Finding the right biaxial strain in the (0001) plane for the minimum direct gap of WMoSe4 (P-6m2)

This search looks for the biaxial strain in the (0001) plane that gives WMoSe4 (P-6m2) a minimum direct gap of 1.04 eV, within 0.01 eV. Each run is a calculation with LDA in PySCF. Before these calculations, the structures had already been relaxed with r2SCAN+D3(BJ). The calculations could be run only at -1, 0, +1 and +2 %.

The search begins at 0 %, which gives 1.23 eV. That is too high. A single run does not show which way to go, so a second run follows at +2 %. It gives 1.04 eV. This meets the target closely enough, and the search ends.